Which of 9 films with (001) faces has an electron affinity of 3.762 eV, within 0.090 eV? To answer this, we calculate the electron affinity of one candidate after another with PBE in SIESTA 5.4.2. For each candidate, the band gap has already been calculated. The table gives these values.

\begin{tabular}{lrrr}
\hline
candidate & crystal structure & film & band gap (eV) \\
\hline
LaInO3(001) & Pnma & 5.8 Å & 2.44 \\
Ti3S2O4(001) & – & 7 Å, S at the surface & 1.07 \\
TaAlO4(001) & P2/c & 9.9 Å & 2.90 \\
BaI2(001) & Pnma & 5.4 Å & 4.54 \\
MgTiN2(001) & Pnma & 10.7 Å & 1.22 \\
Ge(001) & P4\_32\_12 & 8.9 Å, H-capped & 1.39 \\
SiO2(001) & rutile & 12.1 Å & 2.24 \\
BaWO4(001) & I4\_1/a & 9.7 Å & 4.43 \\
CaS(001) & rock salt & 8.5 Å & 2.57 \\
\hline
\end{tabular}

The choice is guided by a tendency seen in earlier results for films with (001) faces: a larger band gap mostly goes with a smaller electron affinity.

1. The search starts at SiO2(001), whose calculated electron affinity is 4.409 eV.
2. This is too high, so a crystal with a larger band gap is taken next: TaAlO4(001), with a band gap of 2.90 eV. It gives 3.759 eV.

The value is within the tolerance of the target, and this crystal is the one sought.